The aim is to find, among 13 crystals that contain tin, a crystal whose longitudinal speed of sound is 6.379 km/s to within 0.200 km/s. Candidates were calculated one after another using PBEsol in VASP 6.6.1. The table below gives, for each candidate, the mean nearest-neighbour distance obtained in earlier calculations.

```
candidate          mean nearest-neighbour distance (Å)
AuPdSn4 (P4/mmm)                                 2.818
Si2GeSnO8 (Pm)                                   1.835
Sn2TeS (R-3m)                                    2.954
GeSn5C6 (P31m)                                   2.091
SnS2 (I-42d)                                     2.411
BaTi2SnO6 (Amm2)                                 1.991
SnSiO4 (I4_1/a)                                  1.736
Sr4TiSnO8 (C2/m)                                 2.108
HfSnS4 (Imma)                                    2.540
Mg4TiSnO8 (F-43m)                                1.947
Sn2SeS (R-3m)                                    2.901
Si2GeSn (Fmm2)                                   2.445
ZrSnO4 (P2_1/c)                                  2.072
```

Among crystals that contain tin, a larger mean nearest-neighbour distance has in earlier results mostly gone together with a lower longitudinal speed of sound, and the search makes use of this. For SnS2, the first candidate, the calculated longitudinal speed of sound is 2.440 km/s. As the result falls short of the target, the search moves to a smaller mean nearest-neighbour distance. The next candidate, SnSiO4 (1.736 Å), yields 7.136 km/s. Linear estimate from the last two results: a mean nearest-neighbour distance of about 1.845 Å. The closest remaining candidate is Si2GeSnO8, at 1.835 Å. It gives 8.828 km/s. Contrary to the rule of thumb, the result for Si2GeSnO8 moved away from the target, so the mean nearest-neighbour distance is evidently not the only factor. The search continues. To lower the result, a candidate with a larger mean nearest-neighbour distance is needed. Sr4TiSnO8, at 2.108 Å, gives 6.316 km/s. Since the value is within the tolerance, this crystal is identified as the one sought, and no further candidates need to be examined.